# On the share of Se replaced by S at which Zn3CdTeSe3 (Pmm2) attains a set band gap

The search concerns Zn3CdTeSe3 (Pmm2): which share of Se replaced by S gives a band gap of 1.637 eV, within 0.004 eV? It is carried out with HSE06@PBE in GPAW 26.7.0. The geometries used here come from an earlier relaxation with PBE. Only the settings 0, 33.3, 66.7, 83.3 and 100 % can be used for runs.

The search begins at 66.7 %, which gives 1.648 eV. This lies above the target. For a second point, the run at 0 % gives 1.534 eV. Since the target falls between the results at 0 % and 66.7 %, a setting between them, 33.3 %, is tried. It gives 1.629 eV. No available setting satisfies the tolerance. 33.3 % and 66.7 % are neighbours whose results enclose 1.637 eV, but neither is close enough. 33.3 % is the closest, with 1.629 eV. Linear interpolation between them gives about 47 %.

The runs are collected in the following table, in the order in which they were carried out.

| share replaced (%) | band gap (eV) |
|---|---|
| 66.7 | 1.648 |
| 0 | 1.534 |
| 33.3 | 1.629 |